**Locating a chosen elastic constant C12 among crystals of space group P4mm that contain antimony**

We screen 12 crystals of space group P4mm that contain antimony for an elastic constant C12 of 52.13 GPa, with a tolerance of 3.00 GPa. Each calculation uses PET-MAD-S 1.6 in UPET and treats a single candidate.

Previous calculations provide the formation energy for all candidates. The table below collects them.

| candidate | formation energy (eV/atom) |
|---|---|
| Cu4SbAs | 0.044 |
| K2Mg2SbP | −0.768 |
| BaPd2SbP | −0.825 |
| Ba2VSbN4 | −0.670 |
| Cs2Mg2SbP | −0.752 |
| Rb2Mg2SbP | −0.746 |
| SrHfCu2Sb4 | −0.434 |
| Na2Mg2SbP | −0.696 |
| Nb2Ge2BiSb | −0.259 |
| Li2PbSbP | −0.191 |
| Cu2GeSbP | 0.162 |
| Ag4SbAs | 0.146 |

Among crystals of space group P4mm that contain antimony, those with a higher formation energy mostly have a higher elastic constant C12, according to earlier results. The search uses this trend.

The search begins with K2Mg2SbP. Its elastic constant C12 is 5.24 GPa. This falls short of the target. The next candidate has a higher formation energy. We choose Nb2Ge2BiSb, with −0.259 eV/atom, which yields 88.79 GPa. We draw a straight line through the last two results. It places the target near a formation energy of −0.482 eV/atom. The nearest remaining candidate, SrHfCu2Sb4 at −0.434 eV/atom, gives 51.99 GPa. This lies within the tolerance, so this crystal is the one looked for.